# How to tune the mean nearest-neighbour distance of Y4Ti3SnO14 (R-3m) through the share of Ti replaced by Hf

We look for the share of Ti replaced by Hf at which Y4Ti3SnO14 (R-3m) has a mean nearest-neighbour distance of 2.02 Å. A result within 0.01 Å of this counts as a match. All runs use PBEsol in GPAW. It helps to know from the start that runs are possible only at 0, 33.3, 66.7 and 100 % and at no setting in between.

The first run, at 100 %, gives 2.11 Å. With 66.7 %, the next run gives 2.07 Å. We chose this setting because the first run, made at one end of the range, gave a value that was too high, which leaves only the settings on one side. The last two runs define a straight line, and that line reaches the target near 25 %. The closest setting on offer is 33.3 %. It gives 2.04 Å. If we draw a straight line through the last two results, it meets the target at roughly 11 %. We take the closest available setting, 0 %, and get 2.02 Å. That result lies within the tolerance, and we can stop here. The search took four runs.